## Selecting from crystals of four elements by shear modulus

Which of 13 crystals of four elements has a shear modulus within 1.00 GPa of 32.34 GPa? Candidates are calculated one by one with r2SCAN+D4 in the unnamed plane-wave code. Earlier calculations provide the volume per atom of all candidates. They are collected in the table below.

| candidate | volume per atom (Å³) |
|---|---|
| MgZnCd2S4 (Pm) | 22.949 |
| Al4TeSe2S (P3m1) | 25.830 |
| Ga3InSe2S2 (P3m1) | 24.383 |
| GaIn3BiAs3 (Amm2) | 29.072 |
| Al2GaInO6 (R3) | 9.686 |
| MgZn3Cd2O6 (P31m) | 13.052 |
| Cs6TeSF2 (Fm-3m) | 37.632 |
| GaInCu2O4 (P-6m2) | 12.153 |
| Ga4TeSe2S (P3m1) | 25.300 |
| Na2In3AgS6 (C2/m) | 20.291 |
| Al2GaInS6 (R3) | 18.422 |
| Mg3Zn2CdSe6 (P31m) | 25.184 |
| AlGaTeSe (P3m1) | 27.892 |

The candidates are crystals of four elements. For such crystals of four elements, earlier results link a larger volume per atom with a lower shear modulus in most cases. The choice relies on this link.

1. For the first candidate, Cs6TeSF2, the shear modulus comes out as 10.56 GPa.
2. Below target. Next is GaIn3BiAs3, chosen for its smaller volume per atom (29.072 Å³), with the result 24.64 GPa.
3. On a linear estimate, the target corresponds to a volume per atom of about 24.391 Å³. Among the candidates not yet tried, Ga3InSe2S2 is closest with 24.383 Å³. Its result is 18.89 GPa.
4. The result for Ga3InSe2S2 moved away from the target, against the rule of thumb, so volume per atom alone does not decide the outcome. The search continues. Since the value is below the target, a crystal with a smaller volume per atom is chosen next. This is Na2In3AgS6 (20.291 Å³), which gives 32.94 GPa.

The value falls inside the tolerance. This is the crystal the search was for.